I look among 12 films that contain selenium for one with an electron affinity of 3.784 eV, within 0.040 eV. Each candidate is calculated separately with PBEsol in the unnamed plane-wave code. The table below lists the band gap of each candidate, taken from earlier calculations.

```
candidate             crystal structure                     film  band gap (eV)
SnPb4Se5(110)                    I4/mmm                   12.1 Å          0.630
ZnHg4Te4Se(11-20)                   R3m                    4.5 Å          1.389
Pb5Te4Se(110)                    I4/mmm                    6.4 Å          0.928
Zn3Hg3Te2Se4(100)                     –  11 Å, Te at the surface          0.469
Zn2CdSe3(10-10)                  P6_3mc                    7.1 Å          1.484
Zn4SeS3(11-20)                     P3m1                    9.6 Å          2.339
Na3SbSe4(001)                     I-43m                    7.4 Å          1.593
Zn2Cd3Se2S3(11-20)                  R3m                    4.0 Å          2.202
CuBSe2(110)                       I-42d                    3.7 Å          1.856
Zn2CdHg3Se3S3(10-10)               P31m                   18.5 Å          0.678
Mg5Se2S3(010)                        Cm                    6.1 Å          2.776
ZnAl4As4Se(11-20)                   R3m                    4.0 Å          1.901
```

To pick candidates, I rely on what earlier results show for films that contain selenium: those with a larger band gap mostly have a smaller electron affinity. Starting with ZnAl4As4Se(11-20), I find 3.726 eV. The result is below the target. I therefore choose CuBSe2(110), with a smaller band gap of 1.856 eV, and get 3.794 eV. It matches the target of 3.784 eV within the tolerance, so this is the crystal I was looking for.